# Finding the strain along [100] under uniaxial stress that gives Al3CoPtIr (P4mm) the wanted density

So here's the problem: for Al3CoPtIr (P4mm), what strain along [100] under uniaxial stress gives a density of 11.219 g/cm³, to within 0.005 g/cm³? We'll work it out with PBEsol calculations in VASP 6.6.1. We can only run the calculation at a fixed set of settings, namely -1.6, -0.8, 0, +0.8 and +1.6 %.

At 0 %, the first calculation comes out at 11.191 g/cm³. The current value is too low. It is known that stretching a crystal usually lowers its density. Following that, the next setting is -0.8 %, with a result of 11.217 g/cm³. This is close enough to the target of 11.219 g/cm³, and we can stop.